Density of WMoSe2S2 (Pm) as a function of biaxial strain in the (001) plane: locating a target value

Using tblite with GFN1-xTB, a series of runs is made to locate the biaxial strain in the (001) plane at which the density of WMoSe2S2 (Pm) matches 7.309 g/cm³ to within 0.030 g/cm³. Runs may be carried out at -1.5, 0, +1.5 and +3 %, and at no other settings.

At −1.5 %, the starting point, the result is 7.854 g/cm³. The value so far is too high. Since stretching a crystal usually lowers its density, the next setting lies on the side this indicates, and 0 % gives 7.661 g/cm³. On a linear estimate from the two most recent runs, the target lies near +2.7 %. A run at +3 %, the nearest available setting, gives 7.300 g/cm³. The target is reached to within tolerance, and the search ends.